SiC (zinc blende): thickness of a hydrogen-capped film with (110) faces for a specified ionisation energy

For SiC (zinc blende), the thickness of a hydrogen-capped film with (110) faces giving an ionisation energy of 5.104 eV, within 0.005 eV, is located through PBE calculations in VASP. Crystal structures were relaxed beforehand with PBEsol. Permitted settings for the runs are 6.2, 9.2, 12.3 and 15.4 Å. Intermediate values are not available.

Run 1 is at 6.2 Å: 5.167 eV. The first run already used a setting at the end of the range, and its value came out too high. That leaves only the settings on one side of it, so the next run uses 9.2 Å. It gives 5.105 eV. The result lies within the tolerance, and no further runs are needed.